This section asks which strain along [110] under uniaxial stress gives CsSnIBr2 (P4/mmm) a minimum direct gap of 0.480 eV, within 0.006 eV, and answers it with r2SCAN calculations in GPAW 26.7.0. Calculations can be done at -2, -1, 0, +1 and +2 % and at no other setting.

The first value, obtained at 0 %, is 0.448 eV. This is too low, and one run does not show which way to go, so a second run is made at -1 %. It gives 0.419 eV. A straight line through the two latest results crosses the target near +1.1 %. The closest available setting is +1 %, and it yields 0.479 eV. With this value the target of 0.480 eV is met, and no further run is needed.